Setting the minimum direct gap of Al3GaO6 (R3) through the choice of pressure

At which pressure does the minimum direct gap of Al3GaO6 (R3) come to 5.38 eV, within 0.02 eV? This is determined with LDA in CP2K. Calculations are available only at 0, 4, 8 and 12 GPa.

The first run, at 4 GPa, gives 5.21 eV. This is too low, and one run does not show which way to go, so a second run is made at 8 GPa. It gives 5.38 eV. The result matches the target of 5.38 eV within tolerance, and no further runs are needed.